Our aim was to tune the biaxial strain in the (100) plane until the volume per atom of ZnCu2GeSe4 (I-42m) came within 0.020 Å³ of 21.256 Å³. All runs were done in CP2K with LDA. Our choice was restricted to the settings we could actually run, which were -1, 0, +1 and +2 %.

We started at 0 % and got 20.945 Å³. Our current value is too low. From physics we expect that stretching a crystal usually gives it more volume. Following that, we chose +1 %, and it gave 21.100 Å³. A straight line through the last two runs reaches the target at about +2.0 %. The nearest setting we can use is +2 %, and it gives 21.249 Å³. This is close enough to 21.256 Å³, and we are done after three runs.

For reference, the following table collects every run described above in the order they were done.

| strain (%) | volume per atom (Å³) |
|---|---|
| 0 | 20.945 |
| 1 | 21.100 |
| 2 | 21.249 |